**Progress report: searching crystals that contain vanadium for a chosen volume per atom**

The question is which of 11 crystals that contain vanadium has a volume per atom of 24.7 Å³, within 0.3 Å³. We calculate the volume per atom with r2SCAN+D3(BJ) in VASP 6.6.1, one candidate at a time. The candidates and their known mean atomic mass are listed in the table.

```
candidate	structure	mean atomic mass (u)
V2WSe4S2	P3m1	74
VSnSe2S2	Pm	65
VMo3Se2S6	Pm	57
VMo3S8	Pm	50
VAgP2Se6	C2	69
VSn2Se6	R-3	85
VMo3Te8	Pm	113
VWMo2S8	Imm2	57
VPtTe2S2	P2/m	94
VS2	P6_3/mmc	38
VF4	P2_1/c	25
```

We let earlier results guide the search. For crystals that contain vanadium, those with a higher mean atomic mass have mostly shown a larger volume per atom. For the first candidate, VS2, the result is 17.4 Å³. That is too low, so the next candidate should have a higher mean atomic mass. We chose VSn2Se6, whose mean atomic mass is 85 u, and it gives 24.2 Å³. A straight line through the last two results puts the target at a mean atomic mass of about 88 u. Of the remaining candidates, VPtTe2S2 (94 u) comes nearest, and it gives 22.5 Å³. Against the rule of thumb, VPtTe2S2 takes us further from the target. Clearly the mean atomic mass is not the only factor. Since the value is too low, we picked VMo3Te8, which has a higher mean atomic mass of 113 u. The result is 24.9 Å³. With this value inside the tolerance, the search is complete and this crystal is the answer.